For LaFeSb2O6 (R3) I looked for the pressure that gives a volume per atom of 14.074 Å³, accepting a deviation of up to 0.200 Å³. The calculations were done with PBEsol in VASP 6.6.1. Runs are available only at 0, 2.5, 5 and 7.5 GPa.

A first calculation at 0 GPa yields 14.593 Å³. The value so far is too high. Since pressure lowers the volume per atom, I moved to 5 GPa, which gave 13.347 Å³. From the last two runs, a linear estimate points to about 2.1 GPa, so I chose 2.5 GPa as the nearest available setting. It gives 13.782 Å³. Conclusion: no available setting gives 14.074 Å³ within tolerance. The results for 0 GPa and 2.5 GPa, which sit next to each other, fall on either side of it. 2.5 GPa comes closest with 13.782 Å³. Interpolating linearly between the two, I expect the target at about 1.6 GPa.

The complete run log, in order of execution, is as follows.

```
pressure (GPa)	volume per atom (Å³)
0	14.593
5	13.347
2.5	13.782
```